The task is to find a crystal with a formation energy of −0.5935 eV/atom, within 0.1000 eV/atom, among 11 crystals that contain aluminium. Each candidate is calculated separately with MACE-MPA-0+D3(BJ) in MACE.

The table below lists the mean nearest-neighbour distance of each candidate, as known from earlier calculations.

| candidate | structure | mean nearest-neighbour distance (Å) |
|---|---|---|
| Al4Ga2Sb3AsP2 | P1 | 2.4312 |
| CaHfAl2O6 | R32 | 1.9349 |
| Al2GaInN4 | Pmm2 | 1.9348 |
| AlGaCu2Se2S2 | C2 | 2.3113 |
| TaNbAl2O8 | P2 | 1.9048 |
| Al4TeSe2S | P31m | 2.4269 |
| CaAl2Ga2O7 | P-1 | 1.8214 |
| Li3Al2GaS6 | C2 | 2.3238 |
| ScAlBi2O6 | R3m | 1.9978 |
| LaLuAl2O6 | P-3m1 | 1.9406 |
| Al2CdSnO6 | P-3m1 | 1.9272 |

In earlier results for crystals that contain aluminium, the mean nearest-neighbour distance and the formation energy mostly rise together, so a larger mean nearest-neighbour distance points to a higher formation energy. This rule informs the choice.

A first calculation for TaNbAl2O8 gives a formation energy of −3.0440 eV/atom.

This is too low, so a crystal with a larger mean nearest-neighbour distance comes next. It is Al4Ga2Sb3AsP2, with a mean nearest-neighbour distance of 2.4312 Å, and it gives −0.2666 eV/atom.

A linear estimate gives a mean nearest-neighbour distance of about 2.3692 Å for the target. Of the candidates left, Li3Al2GaS6 lies closest, at 2.3238 Å. It gives −1.0881 eV/atom.

Through the two latest results we draw a straight line, which meets the target near a mean nearest-neighbour distance of 2.3885 Å. We take Al4TeSe2S, with 2.4269 Å, and obtain −0.6169 eV/atom.

This value is close enough to the target of −0.5935 eV/atom. The search among the crystals ends here.